## Determination of the share of Se replaced by S that sets the lattice parameter a of PtTeSe (single layer)

At which share of Se replaced by S does the lattice parameter a of PtTeSe (single layer) come to 3.7983 Å, to within 0.0040 Å? Calculations with PBEsol in VASP are used to find out. Only the settings 0, 25, 50, 75 and 100 % can be run.

The first run, at 100 %, gives 3.7568 Å. The first run used a setting at one end of the range, and its result was too low. Only settings on one side of it remain, so 50 % is run next. It gives 3.7967 Å. This is within the tolerance, and the search ends.